# On the pressure required for a chosen minimum direct gap in Si2CO6 (C2)

This search looks for the pressure at which the minimum direct gap of Si2CO6 (C2) equals 6.838 eV, with a tolerance of 0.020 eV. The calculations are done with LDA in ABINIT. Only the settings 0, 2, 4, 6 and 8 GPa can be computed.

Run one is made at 0 GPa and gives 6.481 eV.

A value too low at the extreme setting leaves settings on one side only. Of these, 2 GPa comes next. Its result is 6.604 eV.

The last two runs, joined by a straight line, meet the target near 5.8 GPa. Of the available settings, 6 GPa is closest. It gives 6.834 eV.

The target was 6.838 eV. This result is within the tolerance, so no further run is needed.

The following table summarises each run in turn, from first to last.

```
pressure (GPa),minimum direct gap (eV)
0,6.481
2,6.604
6,6.834
```